Among 14 crystals that contain tungsten, one with a Young's modulus of 69.6 GPa, within 4.0 GPa, was sought. Each candidate was calculated in turn with PET-MAD-S 1.6+D3(BJ) in UPET.

The mean nearest-neighbour distance of each candidate was known from earlier calculations and is listed below.

| candidate | structure | mean nearest-neighbour distance (Å) |
|---|---|---|
| W4Se5O3 | Cm | 2.24 |
| W4TeS7 | Cm | 2.43 |
| W3MoO8 | Imm2 | 2.03 |
| WMoTeSe3 | Pmc2_1 | 2.55 |
| WMoO4 | Cm | 2.01 |
| W2Mo2Te5S3 | Pm | 2.53 |
| WMoSe3S | Pm | 2.46 |
| WSe2 | P6_3/mmc | 2.53 |
| WMo3Se2S6 | Pmm2 | 2.42 |
| GaCuW2O8 | P2 | 1.87 |
| W2TeS3 | P-3m1 | 2.46 |
| WO2 | P6_3/mmc | 2.04 |
| WMo3S8 | Pmm2 | 2.40 |
| Cu2WSe2S2 | Fmm2 | 2.29 |

Earlier results for crystals that contain tungsten showed that those with a larger mean nearest-neighbour distance mostly had a lower Young's modulus. This guided the choice of candidates. First, GaCuW2O8 was calculated, giving 139.1 GPa. Since the value was too high, Cu2WSe2S2 was calculated next, as its mean nearest-neighbour distance of 2.29 Å was larger. The result was 46.3 GPa. A straight line through the last two results put the target at a mean nearest-neighbour distance of about 2.18 Å. Of the crystals left, W4Se5O3 came nearest (2.24 Å), and it gave 76.8 GPa. No crystal was found. Over three runs, the computed values, together with the search rule, narrowed the expected mean nearest-neighbour distance to the range from 2.24 Å to 2.29 Å. No untried candidate lay in this range. The closest computed value was 76.8 GPa, for W4Se5O3.